### Using pressure to steer CoPd3 (P4/mmm) toward a chosen volume per atom

At which pressure does the volume per atom of CoPd3 (P4/mmm) reach 13.588 Å³, within 0.050 Å³? We answer this with PBEsol calculations in VASP 6.6.1. We can only run the calculations at 0, 4, 8 and 16 GPa.

The search opens with a run at 0 GPa, which gives 13.838 Å³. Our value is too high, and pressure lowers the volume per atom. The search therefore moves to 8 GPa, where we get 13.154 Å³. A linear estimate based on the last two runs gives 2.9 GPa. Next is 4 GPa, the closest available setting, with a result of 13.569 Å³. That result is close enough to the target of 13.588 Å³, and we stop after three runs.